We now ask which of 8 crystals with the antifluorite structure has a band gap of 3.34 eV, within 0.07 eV. The band gap is calculated with G0W0@PBE in ABINIT, one candidate at a time. Before these calculations, the structures were relaxed with a different method, PBE. Below, the candidates are listed with their mean atomic mass, which we know beforehand.

```
candidate  mean atomic mass (u)
Li2O                         10
K2Te                         69
Cs2S                         99
Na2Te                        58
Li2Se                        31
Li2Te                        47
Rb2S                         68
Li2S                         15
```

Among crystals with the antifluorite structure, a higher mean atomic mass has mostly gone together with a smaller band gap in earlier results. This helps us decide which candidate to try next.

We begin with Li2S, which gives 5.11 eV.

Since the value is too high, the next candidate should have a higher mean atomic mass. We take Na2Te, with 58 u, which gives 3.36 eV.

With this, the target of 3.34 eV is met, and the search among the crystals ends.